We searched for the share of Ge replaced by Sn that brings the lattice parameter c of GeO2 (rutile) to 3.19 Å within 0.02 Å, calculating each setting with r2SCAN in the unnamed plane-wave code. The available runs are restricted to 0, 25, 50, 75 and 100 %, and intermediate settings were not computed.

At 75 %, the starting point, the result is 3.12 Å. This is too low, and since one run does not show which way to go, we made a second run at 25 %, which gives 2.96 Å. By a linear estimate from the last two results the target lies near 97 %, so the next run was at 100 %, the closest available, giving 3.20 Å. This lies within the tolerance around the target of 3.19 Å, so the search ends after three runs.